### YNbO4 (P2/c): solving for the biaxial strain in the (010) plane at a wanted volume per atom

Calculations with PBEsol in GPAW 26.7.0 were used to find the biaxial strain in the (010) plane at which the volume per atom of YNbO4 (P2/c) is 12.04 Å³, within 0.03 Å³. The setting can only take the values -2, -1, 0, +1 and +2 %.

The initial calculation at 0 % gives 11.93 Å³. Current result: too low. Stretching a crystal usually gives it more volume, so the correction points one way, and +2 % is the next run. It gives 12.19 Å³. A straight line through the last two runs hits the target at about +0.8 %. The nearest available setting is +1 %, which gives 12.06 Å³. That is close enough to 12.04 Å³ to be within the tolerance, so no further runs are needed.